We seek, among 12 crystals of space group P-3m1, a crystal with a density of 4.516 g/cm³. A deviation of 0.200 g/cm³ is accepted. Each candidate is calculated separately with PBE, using VASP.

For every candidate, the mean atomic mass is already known. The table lists it.

| candidate | mean atomic mass (u) |
|---|---|
| ZrHf | 134.9 |
| Au3Bi2 | 201.8 |
| SiGe | 50.4 |
| Fe5Pd | 64.3 |
| Pb4Bi2O9 | 92.7 |
| BaCaRe2H18 | 25.8 |
| Li3Bi2PS6 | 55.2 |
| Sr2MgNb2PbO9 | 49.1 |
| NiAgSb2 | 102.5 |
| MnCuTe2 | 93.4 |
| CsRb2Sn3Br9 | 91.9 |
| Cs2HfWCl6 | 84.1 |

The choice is guided by a trend. For crystals of space group P-3m1, those with a higher mean atomic mass mostly show a higher density. The starting candidate is ZrHf. The value obtained is 9.768 g/cm³. This is too high. The next candidate should have a lower mean atomic mass. We take SiGe, with a mean atomic mass of 50.4 u. It gives 3.808 g/cm³. A straight line through the last two results puts the target at a mean atomic mass of about 60.4 u. Of the remaining candidates, Fe5Pd comes nearest, at 64.3 u. It gives 8.391 g/cm³. A straight line through the two latest results suggests a mean atomic mass of about 52.5 u. Since Li3Bi2PS6 lies nearest, at 55.2 u, it is calculated next. The value is 4.599 g/cm³. The result matches the target of 4.516 g/cm³. This crystal is the one sought.